For AlAs (rock salt), the Debye temperature depends on share of As replaced by P. The aim is a value of 408.01 K, within 9.00 K. The calculations are done with PET-OMat-S in UPET. The settings at which a calculation may be performed are restricted to 0, 25, 50, 75 and 100 %.

Start at 0 %. The result is 368.69 K. An end setting was tried first, and the value was too low. The remaining settings all lie on one side of it. Next comes 25 %, which gives 406.34 K. The value is close enough to the target. No further runs are needed.